## Screening crystals that contain boron for a target density

Question: which of 13 crystals that contain boron has a density of 4.82 g/cm³, within 0.10 g/cm³? The density is calculated for one candidate at a time with GFN1-xTB in tblite. For guidance, the table gives the already known mean atomic mass of every candidate.

```
candidate           mean atomic mass (u)
B3SbN4 (Imm2)                         26
B4As2PN (Pmm2)                        30
InB3As2N2 (R3m)                       41
B12Bi2SbAs3P6 (Pm)                    45
B6P5N (P-62m)                         19
BN (P-6m2)                            12
BN (R3m)                              12
Al2In2BP5 (Cm)                        45
B4As2PN (P-42m)                       30
B4As3P (Cm)                           37
B3AsP2 (I-4m2)                        28
AlB4As5 (Fmm2)                        44
AlB4P2N3 (Cm)                         17
```

Within crystals that contain boron, the mean atomic mass and the density have tended to rise together: those with a higher mean atomic mass mostly have a higher density. This informs the choice.

AlB4P2N3 was calculated first and gives 2.25 g/cm³. That is too low, so a crystal with a higher mean atomic mass is next: InB3As2N2, with a mean atomic mass of 41 u. It gives 5.58 g/cm³. A straight line through the last two results puts the target at a mean atomic mass of about 36 u. Of the remaining candidates, B4As3P comes nearest (37 u), and it gives 4.85 g/cm³. The crystal meets the requirement, so no further candidates are checked. Total: three runs.